This section asks which pressure gives TiMoTe2Se2 (Pm) a volume per atom of 22.16 Å³, within 0.04 Å³. Each run is an LDA calculation in CP2K 2026.2. Runs are only possible at the following settings: 0, 0.5, 1 and 1.5 GPa.

At 0.5 GPa, the starting point, the result is 22.41 Å³.

It is well established that pressure lowers the volume per atom. With the current value too high, the sensible next choice is 1.5 GPa, and it yields 21.93 Å³.

A straight line through the last two runs reaches the target at about 1.02 GPa. The nearest available setting is 1 GPa, which gives 22.16 Å³.

This is close enough to the target of 22.16 Å³, within the tolerance, and the search ends after three runs.